This section finds the pressure that gives CdNiO4 (Imma) a mean nearest-neighbour distance of 1.7255 Å, within 0.0004 Å. All runs used PET-OMAD-S as implemented in UPET. Only 0, 3, 6 and 9 GPa are available as settings for the runs.

We started at 0 GPa. This gives 1.7271 Å. It is known that pressure usually brings the atoms closer together. The result so far was too high, so the next setting was 3 GPa. This gave 1.7255 Å. The result is close enough to 1.7255 Å, so no further runs were needed.